We ask at which pressure the lattice parameter a of Ti7NiSi8 (Cm) reaches 9.86 Å within 0.01 Å, and answer this with PBE calculations in VASP 6.6.1. We compute this quantity only at 0, 4, 8, 12 and 16 GPa.

The first run, at 0 GPa, gives 9.92 Å. So far the value is too high. The known trend that pressure usually shortens the lattice parameters points toward 4 GPa, and the run there produces 9.86 Å. The result meets the tolerance, and no further runs are needed.